The goal was to identify which of 16 crystals that contain lutetium has a band gap of 6.2 eV to within 0.2 eV. For this purpose, the band gap was calculated with HSE06@PBE in GPAW, one candidate after another. The geometries underlying these results were relaxed with r2SCAN in a preceding step. For all candidates, the mean atomic mass is available in advance and is summarized below.

| candidate | structure | mean atomic mass (u) |
|---|---|---|
| LuYAl2O6 | P-3m1 | 41.38 |
| LuYCl5F | I4mm | 57.52 |
| LaLuMgO4 | Aem2 | 57.45 |
| LuYSi2O7 | C2/m | 39.28 |
| LuTaO4 | P2/c | 69.99 |
| LuYSi2O7 | C2 | 39.28 |
| LuYCl3F3 | Fmm2 | 53.40 |
| LuYCl6 | Fm-3m | 59.57 |
| LaLuSe3 | C2/m | 110.16 |
| LuTaO4 | Pc | 69.99 |
| LuYCl2F4 | I4/mmm | 51.35 |
| CsLuCdTe3 | Cmcm | 133.85 |
| KLuS2 | R-3m | 69.55 |
| LuTaO4 | P-4m2 | 69.99 |
| LuYAl2O6 | I-42m | 41.38 |
| LuAl2BiO6 | P4/mmm | 53.39 |

Earlier results for crystals that contain lutetium link a higher mean atomic mass to a smaller band gap in most cases, and this tendency served as a guide in choosing among them.

The initial calculation, for LaLuMgO4, gives 5.8 eV.

As the value lies below the target, the search continued with LuYCl2F4, which has a lower mean atomic mass of 51.35 u and gives 7.2 eV.

The value exceeds the target, and we therefore selected LuYCl3F3, whose mean atomic mass of 53.40 u is higher. Its calculation gives 6.0 eV.

This crystal is therefore the one sought, and the search ended after three runs.